Finding the strain along [001] under uniaxial stress that gives BaSnO3 (cubic perovskite) the minimum direct gap we want

At what strain along [001] under uniaxial stress does the minimum direct gap of BaSnO3 (cubic perovskite) reach 1.220 eV, to within 0.010 eV? In this example we answer that question with MS-B86bl calculations in VASP 6.6.1. Each calculation has to use one of the settings listed here: -1, 0, +1 and +2 %.

At +1 %, the first run comes out at 1.295 eV. Too high, then. One run alone does not show the direction, so we also run at 0 %, which gives 1.367 eV. A straight line through the last two runs reaches the target at about +2.0 %. The nearest setting available is +2 %, which gives 1.224 eV. This lies within the tolerance, so the search is finished after three runs.

To sum up, the following table gathers the runs described so far, listed in the order in which they were done.

```
strain (%)  minimum direct gap (eV)
1                             1.295
0                             1.367
2                             1.224
```